We look for the number of layers at which HfS2 (CdI2 type) has an ionisation energy of 6.49 eV, within 0.01 eV, and run LDA calculations in GPAW 26.7.0 to find it. The crystal structures come from an earlier relaxation with PBE+D3(BJ). The data set contains runs at 1, 2, 3 and 5 layers only.

A first run at 3 layers returns 6.46 eV. Too low, but one run leaves the direction unknown. We therefore run at 2 layers, which yields 6.47 eV.

The last step goes the right way but not far enough, so the next run moves on to 1 layer. It gives 6.49 eV. This lies within the tolerance, so the search stops.